### A search among crystals of space group P4/mmm for a given transverse speed of sound

Which of 14 crystals of space group P4/mmm has a transverse speed of sound of 2.398 km/s, within 0.100 km/s? To find out, we calculate the transverse speed of sound of one candidate after another with PET-OMat-S in UPET. For each candidate, the volume per atom is already known from previous calculations. The values are:

```
candidate    volume per atom (Å³)
CsHg4As3                   29.495
Ti3AlCu2                   14.981
Al3Ni2Rh                   12.559
Fe2Ni2Ir5Si                13.053
TaNbCo6                    12.053
Fe6PdPt                    12.981
MgHgTeSe                   25.744
NiPt2Re                    14.349
SrGaNO2                    12.879
HfVSiC                     14.360
Zr2TiTaN4                  11.211
HfTi3Nb2N6                 10.520
K2TiWO6                    12.607
AuPd                       16.551
```

The choice of candidates is guided by earlier results for crystals of space group P4/mmm, in which a larger volume per atom mostly came with a lower transverse speed of sound.

Starting with Zr2TiTaN4, we obtain a transverse speed of sound of 3.856 km/s.

To bring the value down, we go to a larger volume per atom. The candidate AuPd, at 16.551 Å³, gives 1.352 km/s.

A straight line through the last two results places the target at a volume per atom of about 14.320 Å³. The closest remaining candidate is NiPt2Re (14.349 Å³), which gives 2.059 km/s.

Following a straight line through the last two results, the target should lie near a volume per atom of 13.293 Å³. The closest remaining candidate, Fe2Ni2Ir5Si at 13.053 Å³, gives 2.654 km/s.

Taken together, the results and the search rule indicate that the wanted crystal should have a volume per atom in the range from 13.053 Å³ to 14.349 Å³. None of the untried candidates has a volume per atom in this range, so the search stops here. Of all crystals computed, Fe2Ni2Ir5Si came closest, with 2.654 km/s.